The share of S replaced by Te at which the lattice parameter c of GaCuS2 (I-42d) reaches 11.5992 Å, within 0.0800 Å, is sought by calculations with HSE12s in the unnamed plane-wave code. Calculations can be carried out at 0, 25, 50, 75 and 100 % and at no other settings.

At 100 %, a value of 12.0247 Å is obtained in the first run.

The first run was made at one end of the available settings, and its value was too high. Only settings on one side remain, so 50 % was run next. It gave 11.2265 Å.

The last two runs, joined by a straight line, point to about 73 %. The nearest setting that can be used is 75 %, where 11.6136 Å is found.

This lies within the tolerance of the target, and the search is stopped here.